This part looks for the biaxial strain in the (111) plane that gives Si (diamond) a strain normal to the plane of -0.43 %, within 0.09 %. All runs use LDA in GPAW. Calculations are only available at the following settings: -2, -1, +1 and +2 %.

We start at -2 %, which gives 0.99 %. So far the result is too high. We know that a crystal that is stretched in a plane usually gets thinner across it, and that points the search toward +1 %. The run with +1 % gave -0.46 %. This is close enough to the target of -0.43 %, and the search ends after two runs. An interpolation between the runs suggests that exactly -0.43 % corresponds to about +0.94 %.